Using LDA in CP2K, we calculate the effective electron mass of one candidate after another from 13 crystals that contain phosphorus until one comes within 0.005 mₑ of 0.303 mₑ.

The following table shows the minimum direct gap of the candidates, as found in earlier calculations.

| candidate | minimum direct gap (eV) |
|---|---|
| Al2GaAsP2 (P3m1) | 1.549 |
| Al2GaP3 (P3m1) | 2.031 |
| Al4SbAsP2 (Pmm2) | 0.687 |
| B4PN3 (P-6m2) | 0.345 |
| Al7As5P2 (R3m) | 2.128 |
| Al4GaAsP4 (R3m) | 1.784 |
| Ga3BP4 (R3m) | 0.799 |
| Al4As3P (R3m) | 2.079 |
| Al4AsP3 (I-42m) | 1.439 |
| BP (zinc blende) | 3.470 |
| BP (wurtzite) | 2.780 |
| In2PBr (R3m) | 1.181 |
| Al8P7N (R3m) | 0.835 |

For crystals that contain phosphorus, previous results indicate that the effective electron mass is mostly larger where the minimum direct gap is larger. The search makes use of this when choosing the next crystal.

First, Al2GaAsP2 is calculated, giving 0.329 mₑ.

That is too high, so the next candidate is a crystal with a smaller minimum direct gap: In2PBr, whose minimum direct gap is 1.181 eV. It gives 0.216 mₑ.

The last two results, taken on a straight line, point to a minimum direct gap of about 1.464 eV. We therefore take Al4AsP3, whose minimum direct gap of 1.439 eV is nearest, and obtain 0.306 mₑ.

This crystal is therefore the one we were looking for, and no further candidates need checking.